## Finding the biaxial strain in the (0001) plane at which TaWSi2C4 (P3m1) reaches a target mean nearest-neighbour distance

The aim was to find the biaxial strain in the (0001) plane that brings the mean nearest-neighbour distance of TaWSi2C4 (P3m1) to 1.950 Å, within a tolerance of 0.001 Å, on the basis of PBE calculations carried out in VASP 6.6.1. Runs can be carried out only at -2.4, -1.6, -0.8 and 0 %, with no intermediate settings.

The first run, at 0 %, gives 1.955 Å. So far the value is too high. It is known that stretching a crystal usually moves its atoms apart, and the search therefore continues with -1.6 %, for which we obtain 1.944 Å.

From a straight line through the last two points, the target should lie at roughly -0.73 %. The run at -0.8 %, the nearest setting available, yields 1.950 Å. The result lies close enough to 1.950 Å to fall within the tolerance, and no further runs are needed.